The question is which of 8 crystals that contain bismuth has a minimum direct gap of 1.28 eV, within 0.02 eV. The minimum direct gap is calculated with GLLB-SC in GPAW, one candidate after the other. The crystal structures were relaxed with r2SCAN+rVV10 before these calculations. Each candidate's mean atomic mass is already known. It is listed below.

```
candidate   structure  mean atomic mass (u)
Ge2Bi2Te5       P-3m1                133.47
ScGe2BiTe5       P3m1                115.24
Bi3SbTe5Se         Cm                146.57
GeBiSbTe4        C2/m                130.54
ScGeBi3S7        P3m1                 80.75
ScGeBi3Se7       P3m1                108.11
GeBi3SbTe7       P3m1                142.88
ScGeBi3Te7       P3m1                136.48
```

The search relies on a rule for crystals that contain bismuth. From earlier results, those with a higher mean atomic mass mostly show a smaller minimum direct gap.

First we calculate ScGeBi3S7. The minimum direct gap is 1.71 eV. Too high. We pick a candidate with a higher mean atomic mass, ScGeBi3Se7 (108.11 u). The result is 1.29 eV. This crystal meets the target of 1.28 eV. The search ends here.